This report covers a search among 12 crystals of space group Cm that contain chlorine for a formation energy of −0.761 eV/atom within 0.030 eV/atom. Each candidate is calculated separately with PET-MAD-S 1.6+D3(BJ) in UPET 0.3.1.

The candidates and their mean nearest-neighbour distances, as obtained in earlier calculations, are listed here.

| candidate | mean nearest-neighbour distance (Å) |
|---|---|
| I3ClF12 | 1.9300 |
| Cd3Br5Cl | 2.7242 |
| CdBrCl | 2.6826 |
| VInN2Cl2 | 2.0610 |
| Nb2Br7Cl | 2.5178 |
| GaCuBr2Cl2 | 2.3983 |
| ICl3F12 | 1.7933 |
| ScCuBr2Cl2 | 2.5073 |
| AlCuBr2Cl2 | 2.3973 |
| Nb2Br5Cl3 | 2.4812 |
| CsGeBr2Cl | 2.7490 |
| AsPN2Cl4 | 1.8462 |

For crystals of space group Cm that contain chlorine, earlier results link a larger mean nearest-neighbour distance to a mostly lower formation energy. The next candidate is chosen on that basis.

The search begins with AlCuBr2Cl2, for which the result is −1.193 eV/atom.

The value falls short of the target. Next is AsPN2Cl4, which has a smaller mean nearest-neighbour distance (1.8462 Å). Result: −0.478 eV/atom.

Linear estimate from the last two points: mean nearest-neighbour distance about 2.0643 Å. The closest remaining candidate is VInN2Cl2, at 2.0610 Å, which yields −0.778 eV/atom.

The value agrees with −0.761 eV/atom within tolerance, which identifies this crystal as the one being searched for.